**Searching crystals that contain sulfur for a wanted Debye temperature**

Question: which of these 10 crystals that contain sulfur reaches a Debye temperature of 397.5 K, within 9.0 K? We answer it with LDA in CP2K, one candidate per run.

We already know the mean atomic mass of all candidates. The table gives it.

```json
[
  {"candidate": "LaSc2S4I", "structure": "P4/mmm", "mean atomic mass (u)": 60.50},
  {"candidate": "Ga2CuPS2", "structure": "I-4m2", "mean atomic mass (u)": 49.68},
  {"candidate": "Cd3SeS2", "structure": "I-4m2", "mean atomic mass (u)": 80.05},
  {"candidate": "ZnS", "structure": "P6_222", "mean atomic mass (u)": 48.72},
  {"candidate": "TiSn3S8", "structure": "R-3m", "mean atomic mass (u)": 55.04},
  {"candidate": "In4SeS3", "structure": "Pm-3m", "mean atomic mass (u)": 79.30},
  {"candidate": "LaYS3", "structure": "P3m1", "mean atomic mass (u)": 64.80},
  {"candidate": "Ga4TeSeS2", "structure": "Pm", "mean atomic mass (u)": 68.70},
  {"candidate": "Hg2TeS", "structure": "P-4m2", "mean atomic mass (u)": 140.21},
  {"candidate": "CaCdHg6S8", "structure": "P-42m", "mean atomic mass (u)": 100.78}
]
```

Which candidate comes next? For crystals that contain sulfur, earlier results help. A higher mean atomic mass there mostly means a lower Debye temperature.

The search begins with Cd3SeS2, which gives 209.3 K.

The value is below the target. So the next crystal should have a lower mean atomic mass. ZnS has 48.72 u, and it gives 401.4 K.

This matches the target of 397.5 K. The search ends here.